Target: a film height of 3.368 Å for TlI (single layer), within 0.008 Å. The setting varied is biaxial strain in its plane, and each run uses r2SCAN in VASP 6.6.1. The choice of setting is confined to 0, +1.5, +3 and +4.5 %.

A first run at 0 % yields 3.475 Å.

Too high at the first, end-of-range setting. That leaves settings on one side only. The next, +1.5 %, gives 3.414 Å.

Drawing a straight line through the last two results gives about +2.6 %, so the next run is at +3 %, the nearest setting. It gives 3.363 Å.

That meets the target of 3.368 Å within the tolerance, and the search stops after three runs.